# How we set the minimum direct gap of Li9P2N (R-3m) by changing the biaxial strain in the (10-10) plane

We wanted to find the biaxial strain in the (10-10) plane at which Li9P2N (R-3m) had a minimum direct gap of 1.27 eV, give or take 0.02 eV. For that we ran PBEsol in SIESTA 5.4.2. Only the settings -3, -1.5, 0, +1.5 and +3 % are admissible for the calculations.

Our first try was at +3 %, which came out at 1.18 eV. That first run, at the outermost setting, gave a value that was too low. Nothing lay past it, so we went the other way to 0 %, and the result was 1.37 eV. Going by a straight line through the two latest results, the target sat at roughly +1.6 %. The closest setting on offer was +1.5 %, which came out at 1.27 eV. That was within the tolerance, so we stopped there.